In this section, the strain along [100] under uniaxial stress was sought at which the volume per atom of Ti4CrMoN6 (C2/m) reached 9.288 Å³ to within 0.007 Å³. The runs were made with PBEsol in the unnamed plane-wave code. No settings other than 0, +1.2, +2.4 and +3.6 % could be used for the runs.

At 0 %, the first calculation yielded 9.237 Å³. The value obtained so far was too low. Since stretching a crystal usually gives it more volume, the next run used +1.2 %, which gave 9.284 Å³. The result was therefore close enough to the target of 9.288 Å³, and no further runs were made.